Finding the strain along [100] under uniaxial stress that gives BaSrZr2O6 (Imm2) a target volume per atom

The target is a volume per atom of 14.250 Å³ for BaSrZr2O6 (Imm2), with a tolerance of 0.010 Å³, and the setting to be varied is the strain along [100] under uniaxial stress. The calculations are done with PBEsol in VASP 6.6.1. It should be kept in mind that the runs are restricted to the settings -2, -1, 0, +1 and +2 %.

Starting at +2 %, the calculation returns 14.322 Å³. So far the value is too high. Since stretching a crystal usually gives it more volume, the next setting should lie on the side that corrects this, and 0 % was chosen. It gave 14.176 Å³. A linear estimate from the last two points puts the target at roughly +1.0 %. The next run is therefore made at +1 %, the nearest available setting, and gives 14.249 Å³. This meets the target: at +1 % the result is 14.249 Å³, close enough to 14.250 Å³. The search took three runs.

All runs described in this section appear in the following table, listed in the sequence in which they were made.

```
strain (%)  volume per atom (Å³)
2                         14.322
0                         14.176
1                         14.249
```